**Finding the strain along [0001] under uniaxial stress at which LiGaO2 (R-3m) reaches a set volume per atom**

At which strain along [0001] under uniaxial stress does the volume per atom of LiGaO2 (R-3m) reach 9.26 Å³, within 0.01 Å³? I answer this with PW91 calculations in GPAW 26.7.0. The workflow only runs at a fixed set of settings, so I can choose among -1.5, -1, -0.5 and 0 % and no other values.

At 0 %, the first calculation yields 9.29 Å³. So far the result has been too high. Stretching a crystal usually gives it more volume, which is why I chose -1 % for the next run. The result was 9.22 Å³. A straight line through the last two runs reaches the target at about -0.43 %. The nearest available setting is -0.5 %, which gives 9.26 Å³. The run at -0.5 % meets the target of 9.26 Å³ with 9.26 Å³, after three runs in total.